Search among 15 crystals that contain tin for a volume per atom of 22.36 Å³, within 0.90 Å³. Method: PET-OMat-S+D3(BJ) in UPET 0.3.1, one candidate per run.

For each candidate the mean atomic mass is known in advance:

| candidate | structure | mean atomic mass (u) |
|---|---|---|
| SnH9C3I | P2_1/m | 20.8 |
| Cs2SnPbCl6 | P4/m | 80.4 |
| Cd2GeSnP4 | P1 | 67.5 |
| ZrSnSe4 | P3m1 | 87.6 |
| Ge5Sn3 | P3m1 | 89.9 |
| ZrSnN2Cl2 | C2/m | 51.5 |
| Ti3SnN4Cl4 | Cmm2 | 38.3 |
| Rb2SnPbCl6 | P4/mmm | 71.0 |
| SnO2 | Pbcn | 50.2 |
| Si6GeSn5 | P3m1 | 69.6 |
| Sn4TeS7 | P3m1 | 68.9 |
| SiSnC2 | P3m1 | 42.7 |
| ZnSnO2 | P4mm | 54.0 |
| ZrSnSe2S2 | P3m1 | 72.0 |
| ZrSnSe2S2 | P-3m1 | 72.0 |

Among crystals that contain tin, a higher mean atomic mass mostly goes with a larger volume per atom, according to earlier results. The search uses this.

Starting with ZnSnO2, the calculation gives 16.60 Å³. Below target. Si6GeSn5, whose mean atomic mass is higher at 69.6 u, gives 26.22 Å³. Linear estimate: target at mean atomic mass ≈ 63.3 u. The closest remaining candidate, Cd2GeSnP4 at 67.5 u, gives 23.84 Å³. The search ended without a match. The results so far and the search rule place the wanted mean atomic mass between 54.0 u and 67.5 u. No untried candidate falls in that range. The closest result was for Cd2GeSnP4, at 23.84 Å³.